## Screening sheets that contain antimony by interlayer binding energy

Problem: which of 8 sheets that contain antimony has an interlayer binding energy of 0.4965 J/m², within 0.0070 J/m²? The interlayer binding energy is calculated with MACE-MPA-0+D3(BJ) in MACE 0.3.16, one candidate at a time.

For each candidate, earlier calculations provide the layer spacing:

```
candidate	form	layer spacing (Å)
Sb2Te2Se	parallel, Te over Se	10.8337
Sb2Te3	turned 180°, Te over Te	11.1470
BiSbTe3	turned 180°, Te over Te	11.2772
ScSbTeSe2	parallel, Te over a deeper Se	9.5115
BiSbTe2Se	parallel, Te over Te	10.9412
InSbTe2Se	turned 180°, Te over Se	9.9190
BiSbTeSe2	parallel, Se over Te	9.6429
BiSbTe2S	turned 180°, Te over Te	10.7601
```

For sheets that contain antimony, earlier results suggest that a larger layer spacing mostly comes with a lower interlayer binding energy. The candidates are picked with this in mind.

Candidate one, InSbTe2Se, has an interlayer binding energy of 0.4301 J/m². Below the target: a smaller layer spacing is needed, and ScSbTeSe2, at 9.5115 Å, gives 0.5006 J/m². ScSbTeSe2 meets the target with 0.5006 J/m², after two runs.